The question is at which strain along [010] under uniaxial stress the band gap of HfGe3O8 (Immm) reaches 3.48 eV. A tolerance of 0.01 eV is allowed. Calculations with GLLB-SC in GPAW answer it. The geometry of each crystal was first relaxed with PBEsol. The search is limited to the settings -1.5, -0.75, 0, +0.75 and +1.5 %.

The search begins at -0.75 %. This gives 3.64 eV.
The value lies above the target. The direction is not yet known. So we try -1.5 %, which gives 3.71 eV.
From the last two runs, a straight line gives about +0.96 %. We take +0.75 %, the nearest setting. It returns 3.53 eV.
A straight line through the last two runs reaches the target at about +1.37 %. The nearest available setting is +1.5 %. It gives 3.48 eV.
This is within the tolerance. The search ends.